A screen of crystals of space group P3m1 for a target Fermi velocity

The target is a Fermi velocity of 2.867 ×10⁵ m/s, within 0.200 ×10⁵ m/s. The candidates are 8 crystals of space group P3m1. One candidate at a time is calculated with PBE in FLEUR MaX-R8.1. These calculations start from structures relaxed with PBEsol.

Already known for all candidates is the mean atomic mass. It appears in the table.

```
candidate  mean atomic mass (u)
HfWN                      125.4
TiWN                       81.9
GeSnPbC                   102.6
ZrWN                       96.4
TaNbC                      95.3
HfRuN2                     76.9
NbWMo                     124.2
Cu2AgAu                   108.0
```

For crystals of space group P3m1, the mean atomic mass and the Fermi velocity tend to rise together. A higher mean atomic mass usually means a higher Fermi velocity. The search uses this pattern. The first candidate is ZrWN. Its Fermi velocity comes out as 6.277 ×10⁵ m/s. This is above the target. The next candidate should have a lower mean atomic mass. The choice is HfRuN2 (76.9 u), which gives 2.658 ×10⁵ m/s. The last two results, joined by a straight line, suggest a mean atomic mass of about 78.0 u. Among those left, TiWN (81.9 u) is closest, and it gives 5.406 ×10⁵ m/s. No match was found. For the wanted crystal, the mean atomic mass should lie between 76.9 u and 81.9 u. This follows from the results so far and from the rule that guided the search. No candidate left untried falls between these values. The result nearest to this range was that of HfRuN2, at 2.658 ×10⁵ m/s.